The question is which of 11 crystals of two elements has a Young's modulus of 74.01 GPa, within 10.00 GPa. The Young's modulus is calculated for one candidate at a time with LDA in SIESTA 5.4.2.

Below, the candidates are listed with their volume per atom, taken from earlier calculations.

| candidate | volume per atom (Å³) |
|---|---|
| TaFe (CsCl type) | 13.459 |
| LiPb (CsCl type) | 20.957 |
| CO (rock salt) | 7.378 |
| Si3N4 (I-43d) | 9.464 |
| Ge3C (P-4m2) | 16.771 |
| In2S3 (R-3m) | 21.152 |
| HgTe (zinc blende) | 33.694 |
| Nb3W (P2/m) | 16.668 |
| WO3 (ReO3 type) | 13.552 |
| Na3Bi (Fm-3m) | 25.908 |
| AlRh (CsCl type) | 12.874 |

Among crystals of two elements, the volume per atom and the Young's modulus have mostly moved in opposite directions in earlier results: where the volume per atom is larger, the Young's modulus is usually lower. The search uses this as a guide.

1. I start with AlRh, which gives 273.11 GPa.
2. That is too high, so the next candidate should have a larger volume per atom: Na3Bi, with 25.908 Å³. It gives 29.23 GPa.
3. The last two results, on a straight line, call for a volume per atom near 23.515 Å³. In2S3 comes closest with 21.152 Å³ and gives 67.13 GPa.

With this, the crystal that meets the target of 74.01 GPa is found, and the search ends.